The goal is to find, among 10 films with (11-20) faces that contain sulfur, a crystal with an ionisation energy of 4.758 eV. A deviation of 0.050 eV is accepted. The ionisation energy of each candidate is computed separately with LDA in CP2K. The mean nearest-neighbour distance of each candidate is known from earlier calculations. The values are listed below.

| candidate | crystal structure | film | mean nearest-neighbour distance (Å) |
|---|---|---|---|
| AlTlSeS(11-20) | R3m | 5.5 Å | 2.4603 |
| Zn3Cd2Se2S3(11-20) | R3m | 5.9 Å | 2.3269 |
| GeSnTeS(11-20) | R3m | 4.2 Å | 2.5465 |
| CdPbSeS(11-20) | R3m | 4.0 Å | 2.5617 |
| NaBiS2(11-20) | R-3m | 8.0 Å | 2.6114 |
| Pb2SeS(11-20) | R3m | 8.4 Å | 2.7202 |
| Cd2SeS(11-20) | P3m1 | 6.3 Å | 2.4949 |
| SnPbTeS(11-20) | R3m | 6.5 Å | 2.6881 |
| Zn7Al7Sb2P5S7(11-20) | – | 13 Å, Sb at the surface | 2.3052 |
| Zn7Al7As2P5S7(11-20) | – | 13 Å, As at the surface | 2.2990 |

Earlier results indicate a rule for films with (11-20) faces that contain sulfur. Those with a larger mean nearest-neighbour distance mostly show a lower ionisation energy. The search relies on this rule. The search begins with AlTlSeS(11-20), which gives an ionisation energy of 5.512 eV. Too high, so we move to a larger mean nearest-neighbour distance. The candidate is SnPbTeS(11-20), at 2.6881 Å. The calculation yields 4.615 eV. A straight line through the last two results puts the target at a mean nearest-neighbour distance of about 2.6518 Å. Of the crystals left, NaBiS2(11-20) comes nearest with 2.6114 Å, and it gives 4.757 eV. This is the crystal that was looked for. No further candidates need to be checked.